The aim is to find, among 11 crystals of four elements, a crystal with a band gap of 0.43 eV within 0.08 eV. Candidates are calculated one after another with HSEsol in VASP. All geometries had been relaxed with HSE06 prior to the calculations reported here. The known values of the mean atomic mass for all candidates are as follows.

```
candidate    structure  mean atomic mass (u)
Sr2VAlO6         Fm-3m                    35
SrSc2ZrO6       P4/mmm                    36
ScAgSeS            R3m                    66
MgSnPbSe3         P3m1                    98
Al2CuAgTe4       I-42m                    92
AlGa2Ag3S6        P31c                    57
Al4GaAsP4           Cm                    38
AgSbSeS            R3m                    85
AlGaCu2Te4         I-4                    92
Nb4Co4SiGe3      P-43m                    71
YSc2InN4          P2/m                    44
```

The choice here is guided by earlier results for crystals of four elements: a higher mean atomic mass mostly comes with a smaller band gap. Calculating Nb4Co4SiGe3 first gives a band gap of 1.65 eV. Since the value is too high, we turn to Al2CuAgTe4, with a higher mean atomic mass of 92 u. The result is 1.40 eV. Too high. A higher mean atomic mass should help, so MgSnPbSe3 (98 u) comes next and yields 0.48 eV. That matches the target of 0.43 eV, so this is the crystal that was sought.